Calculations with LDA, run in GPAW, are used to find the pressure that brings the lattice parameter c of Mo2C (Pbcn) to 5.124 Å, allowing 0.002 Å either way. The choice is limited, as the calculations can be carried out only at 0, 2.5, 5 and 7.5 GPa.

Starting at 0 GPa, we obtain 5.136 Å. At this point the value is too high. It is well established that pressure usually shortens the lattice parameters, so 2.5 GPa is the sensible next step. It gives 5.123 Å. That lies within the tolerance, and no further runs are needed.